**Finding the share of S replaced by Se that gives AlAgS2 (P3m1) a chosen maximum gap near the Fermi level**

The task is to find the share of S replaced by Se at which AlAgS2 (P3m1) has a maximum gap near the Fermi level of 1.874 eV, within 0.060 eV. Calculations with r2SCAN, run in the unnamed plane-wave code, provide the answer. The available runs cover 0, 5.56, 12.5 and 25 % and nothing in between.

The search opens at 12.5 %, where the result is 2.033 eV.

That is too high, and a single run does not show which way to go, so a second run follows at 5.56 %. It gives 2.225 eV.

The value moved away from the target. We turn around and try 25 %, which gives 1.727 eV.

Between 12.5 % and 25 %, neighbours among the available settings, the results bracket the target of 1.874 eV without either landing inside the tolerance. 25 % comes closest, at 1.727 eV. Linear interpolation places the target at about 19.0 %.